On the volume per atom of crystals that contain lithium and the search for a target value

The aim is to find, among 17 crystals that contain lithium, a crystal whose volume per atom equals 19.8 Å³ to within 0.8 Å³. Candidates are evaluated successively by PET-MAD-S 1.6 calculations with UPET. The following table gives the known mean atomic mass for all candidates.

\begin{tabular}{lr}
\hline
candidate & mean atomic mass (u) \\
\hline
LiMg2 (R32) & 19 \\
LiAlTe2 (I-42d) & 72 \\
LiMg (CsCl type) & 16 \\
K2LiVS4 (Fddd) & 33 \\
Li5Zn (P-62m) & 17 \\
Li4Mg8GaAg3 (Pm-3m) & 38 \\
Li2PbO3 (C2/c) & 45 \\
Li4MgHg2Ge (R3m) & 66 \\
LiMgIn2 (F-43m) & 65 \\
LiPb (Amm2) & 107 \\
Li3Ag (Fm-3m) & 32 \\
Li8HfO6 (R-3) & 22 \\
NaLiC2 (Imm2) & 13 \\
BaLiSb (P-6m2) & 89 \\
CsLiWO4 (I-4) & 55 \\
LiInS2 (P3m1) & 46 \\
CaLi (CsCl type) & 24 \\
\hline
\end{tabular}

The choice of the next candidate is informed by earlier results for crystals that contain lithium, in which the volume per atom tends to be larger where the mean atomic mass is higher. For the first candidate, LiInS2, the calculation yields 22.9 Å³. This result is too high, so a crystal with a lower mean atomic mass is chosen next: K2LiVS4, with a mean atomic mass of 33 u. It gives 25.7 Å³. The result for K2LiVS4 moved away from the target, contrary to the rule of thumb, indicating that the mean atomic mass is not the only factor. The search continues. With the result too high, LiMg is selected for its lower mean atomic mass (16 u). Its calculated value is 20.2 Å³. With this result, the desired crystal has been found after three runs in total.